The task is to find, among 10 crystals of space group R3m, a crystal with a band gap of 1.23 eV, to within 0.08 eV. Each candidate is calculated separately with HSE06 in VASP 6.6.1. Structure relaxation was done separately, with PBE, before these runs.

For guidance we use the mean atomic mass, which is known for all candidates:

| candidate | mean atomic mass (u) |
|---|---|
| Al4GaP5 | 33 |
| Al5As4P | 47 |
| Zn4CdTe2S3 | 73 |
| ZnAlInS4 | 48 |
| Cu4SnBi10 | 164 |
| CdHgTeSe | 130 |
| LiAlSe2 | 48 |
| TiSiC2 | 25 |
| Si5GeSn2 | 56 |
| AlInAs2 | 73 |

The search is guided by earlier results for crystals of space group R3m: where the mean atomic mass is higher, the band gap is mostly smaller. Starting with LiAlSe2, we get 1.62 eV. The value is too high. Zn4CdTe2S3, with a higher mean atomic mass of 73 u, comes next and gives 1.25 eV. This is the crystal the search was looking for.